This section determines the biaxial strain in the (001) plane at which the strain normal to the plane of NiGe2 (Cmce) reaches -1.23 %, within 0.10 %. The answer is obtained from vdW-DF-cx calculations in SIESTA. The available runs are restricted to the settings -2, -1, +1 and +2 %.

The initial run is made at -2 % and gives 1.51 %. The last value was too high. Because a crystal that is stretched in a plane usually gets thinner across it, the search continued at -1 %, where the value is 0.59 %.

From the last two runs, a linear estimate puts the target at approximately +1.0 %. The next run is therefore at +1 %, the nearest setting available, and gives -0.51 %. The last two results, joined by a straight line, reach the target at roughly +2.3 %. At +2 %, the nearest available setting, the result is -1.22 %. The value is within the tolerance of the target, so the search stops here, after four runs in total.